The question was at which pressure the lattice parameter a of TaNb3C4 (C2/m) reaches 10.4788 Å, within 0.0030 Å. It was answered by calculations with r2SCAN in VASP. Calculations are restricted to the settings 0, 1.5, 3 and 4.5 GPa, and no others can be run.

The search was started at 0 GPa, where 10.5021 Å was obtained. So far the value is too high. The next setting, 1.5 GPa, was picked on the side indicated by the fact that pressure usually shortens the lattice parameters, and it gave 10.4849 Å. The step brought the value closer, but not close enough, so 3 GPa was tried next, further in the same direction. It gave 10.4687 Å. Neither 1.5 GPa nor 3 GPa gives a result within the tolerance, although the target of 10.4788 Å lies between their results and no available setting lies between them. The closest value, 10.4849 Å, was obtained with 1.5 GPa. The target would be reached at about 2.1 GPa on a straight line between the two.

All runs described above are listed below in the order in which they were made.

| pressure (GPa) | a (Å) |
|---|---|
| 0 | 10.5021 |
| 1.5 | 10.4849 |
| 3 | 10.4687 |